Among 10 crystals that contain nickel, I searched for one with a volume per atom of 11.85 Å³, within 0.10 Å³. The calculations used PBEsol in VASP, one candidate per run.

The mean atomic mass is already known for each candidate. Here it is:

| candidate | mean atomic mass (u) |
|---|---|
| Al2Ni2Cu3Ag (Pmm2) | 58.7 |
| Ti5Ni2PdSi8 (Pm) | 43.0 |
| Fe2Ni3IrB6 (Amm2) | 45.4 |
| NiMo (CsCl type) | 77.3 |
| InNi3AuBi (P3m1) | 116.1 |
| Al3CoNiPt (Amm2) | 65.6 |
| NiCu9 (P-6m2) | 63.1 |
| NiAu (R-3m) | 127.8 |
| Ni5Pt3Si2Ge2 (P3m1) | 90.0 |
| Ni3RuGe4 (Pm) | 71.0 |

Earlier results for crystals that contain nickel show that those with a higher mean atomic mass mostly have a larger volume per atom. I used that to choose among the candidates.

1. The first candidate is NiCu9. Its volume per atom comes out as 11.24 Å³.
2. This falls short. Ni3RuGe4 has a higher mean atomic mass, 71.0 u, so I tried it next. It gives 13.50 Å³.
3. From the last two runs, a linear estimate gives a mean atomic mass of roughly 65.2 u. Al3CoNiPt has 65.6 u, the nearest of those left. The result is 12.54 Å³.

I stopped the search after three runs without a match. We were aiming for 11.85 Å³. The results and the search rule put the wanted mean atomic mass between 63.1 u and 65.6 u. No candidate left untried has a mean atomic mass in that window. The closest was NiCu9, with 11.24 Å³.